# A survey of crystals that contain lanthanum for a chosen maximum zone-centre phonon frequency without LO shift

Which of 15 crystals that contain lanthanum has a maximum zone-centre phonon frequency without LO shift of 824.04 cm⁻¹, within 30.00 cm⁻¹? The maximum zone-centre phonon frequency without LO shift is determined for one candidate at a time with MACE 0.3.16 using MACE-MPA-0. The table below gives the mean atomic mass of each candidate, which is known beforehand.

```
candidate           mean atomic mass (u)
LaTaTe4 (Cmc2_1)                  138.38
LiLaTi2O6 (I-42m)                  33.76
La3Si2N3O4 (Immm)                  48.24
LaRu2BiO6 (R32)                    64.60
LaSmCuO4 (I4mm)                    59.54
LaY2Al3O9 (Cm)                     36.11
La2Cu2Ag (P4/mbm)                 102.56
LaYMgO4 (I4mm)                     45.16
Sr2LaTiO6 (Fm-3m)                  45.80
La2AlBiO6 (P-6m2)                  60.98
LaYAl2O6 (P4/mmm)                  37.78
CaLaTiFeO6 (F-43m)                 37.87
La5YO9 (R3)                        61.83
KLaSn2O6 (Pmm2)                    51.14
LaHf2TaO8 (I-4)                    67.07
```

Earlier results for crystals that contain lanthanum point to a common trend: where the mean atomic mass is higher, the maximum zone-centre phonon frequency without LO shift is mostly lower. This relation guided the choice of candidates.

KLaSn2O6 is taken as the first candidate and yields 704.49 cm⁻¹. Because the last value is too low, LaY2Al3O9 is chosen next for its lower mean atomic mass of 36.11 u, yielding 815.48 cm⁻¹. As this result meets the target within the tolerance, this crystal is the one being looked for, and the search was complete after two runs.